Target: a film height of 7.084 Å ± 0.020 Å for Bi2TeSe2 (single layer). Setting varied: biaxial strain in its plane. Method: LDA in CP2K 2026.2. Runs are available only at -2, -1, 0, +1 and +2 %.

The first run, at 0 %, gives 7.241 Å. Too high, but one run gives no direction. A second run at +2 % yields 7.090 Å. The search is complete after two runs, since this value is within the tolerance.